## Screening crystals of three elements by density

Among 10 crystals of three elements, we looked for one with a density of 4.252 g/cm³, allowing 0.100 g/cm³, and evaluated the candidates one by one with r2SCAN+D3(BJ)-ATM in the unnamed plane-wave code.

The table gives the known mean atomic mass of every candidate.

```
candidate         structure  mean atomic mass (u)
InAu2Sn               P-6m2                   157
VSnS4                 P-3m1                    50
ZnBe3Te4              P-43m                    75
SrSnO3                 Pnma                    51
ScAlO3                 R-3c                    24
TiVS4                 P-3m1                    38
BaZrO3     cubic perovskite                    55
CeSnO4               P4/mmm                    54
ZrTiN2                   Cm                    42
ZrVS4                 P-3m1                    45
```

In earlier results for crystals of three elements, the density was mostly higher where the mean atomic mass was higher. The search uses this as a guide.

A first calculation for BaZrO3 yields a density of 6.213 g/cm³.

The result exceeds the target, so the next choice was ScAlO3, with its lower mean atomic mass of 24 u. It gives 4.259 g/cm³.

This is within the tolerance, so the crystal sought has been found after two runs.